## Finding the pressure at which WCS (C2/m) has the volume per atom we want

Take WCS (C2/m). We change its pressure until the volume per atom is 11.75 Å³, within 0.02 Å³. The calculations are r2SCAN, done in GPAW 26.7.0. There are runs at 0, 2.5, 5, 7.5 and 10 GPa. Those are the only settings we can use.

At 0 GPa, the first run gives 11.86 Å³. The value came out too high. What we know is that pressure lowers the volume per atom. So 5 GPa is the sensible next step. It gives 11.62 Å³. From a straight line through the last two runs, the target sits at roughly 2.3 GPa. Running at 2.5 GPa, the closest option, gives 11.74 Å³. That result falls inside the tolerance. The search ends here, with three runs in total.